## Finding the pressure that gives Ir (fcc) a target density

At what pressure does Ir (fcc) reach a density of 22.04 g/cm³, within 0.01 g/cm³? I worked it out with PBE calculations in the unnamed plane-wave code. For this I'm restricted to runs at -2, -1, 0, 0.9, 4.5, 9, 15, 22.5 and 30 GPa.

First I tried 0 GPa. That gives 22.02 g/cm³. The result so far is too low, and pressure raises the density. That points to 15 GPa, and the run there gave 22.90 g/cm³.

The target falls between 0 GPa and 15 GPa. At 4.5 GPa, between them, I get 22.30 g/cm³. The target lies between the results at 0 GPa and 4.5 GPa, so I tried 0.9 GPa, which is in between. It gives 22.07 g/cm³. I ended up bracketing 22.04 g/cm³ between 0 GPa and 0.9 GPa. These are adjacent settings and neither gets within the tolerance. Of the two, 0 GPa comes closest at 22.02 g/cm³, and linear interpolation puts the target at about 0.36 GPa.